Locating a desired longitudinal speed of sound among crystals of three elements

Among 16 crystals of three elements, one with a longitudinal speed of sound of 6.089 km/s, within 0.200 km/s, was searched for by calculating candidates one by one with MACE-MPA-0 in MACE.

As a starting point, the following table gives the volume per atom of each candidate from earlier calculations.

```
candidate	volume per atom (Å³)
La3ZnO4 (P-43m)	22.8
MgTa2O6 (C2/m)	12.8
Al2Fe6C (P4/mmm)	11.0
HfZn5Ni (P4/mmm)	16.0
CoPtSi4 (R-3m)	14.6
Pb5Se3S2 (C2/m)	29.0
Nb3RuO8 (Immm)	11.9
InFeCo2 (Heusler)	13.4
TiCrCo4 (F-43m)	12.2
Nb3AlC2 (P6_3/mmc)	13.7
SnPb5Te6 (C2/m)	35.0
V3IrO8 (C2/m)	10.6
TlCuTe2 (P-4m2)	32.5
Ir3RuSe8 (R-3)	18.5
Sc2NbO5 (Cmc2_1)	13.4
Pt4Se3S5 (Cm)	22.0
```

In earlier results for crystals of three elements, those with a larger volume per atom were mostly found to have a lower longitudinal speed of sound, and the candidates were selected accordingly.

Starting with Pb5Se3S2, we obtain a longitudinal speed of sound of 3.145 km/s.

The result falls short of the target. Moving to a smaller volume per atom, we calculated CoPtSi4 (14.6 Å³) and obtained 5.652 km/s.

From the last two results, a straight line meets the target at a volume per atom of roughly 12.1 Å³. Among those left, TiCrCo4 is nearest with 12.2 Å³, and its result is 6.116 km/s.

With this result within the tolerance, the crystal meets the target of 6.089 km/s, and no further candidates were examined.